### Finding the strain along [100] under uniaxial stress that gives BaSrZr2O6 (Imm2) a desired transverse strain

We ask at which strain along [100] under uniaxial stress the transverse strain of BaSrZr2O6 (Imm2) reaches 0.3 %, within 0.1 %, and answer this with PBEsol calculations in VASP. Runs are available at -2, -1, +1 and +2 % and at no other settings.

The first run, at −2 %, gives 0.5 %.

The value so far is too high. Since a crystal that is stretched in one direction usually shrinks across it, the next run moved to −1 %, which gave 0.2 %.

This meets the target of 0.3 % within the tolerance, which concludes the search.